**Which share of B replaced by Al gives BP (wurtzite) the mean nearest-neighbour distance we want**

At what share of B replaced by Al does the mean nearest-neighbour distance of BP (wurtzite) come to 2.075 Å (within 0.007 Å)? To find out, we ran PBE calculations in the unnamed plane-wave code. Only a fixed set of settings is available for runs, namely 0, 33.3, 50, 83.3 and 100 %.

Our first run is at 0 %, with a result of 1.964 Å.

With the first run at one end of the range and its value too low, the remaining choices all lie on one side. Running 33.3 % gives 2.052 Å.

The last step went the right way but not far enough, so we go further, to 50 %. It gives 2.087 Å.

This search finishes without a setting inside the tolerance. The closest result is 2.087 Å, from 50 %. The target of 2.075 Å falls between the results of the neighbouring settings 33.3 % and 50 %, and a straight-line estimate places it near 44 %.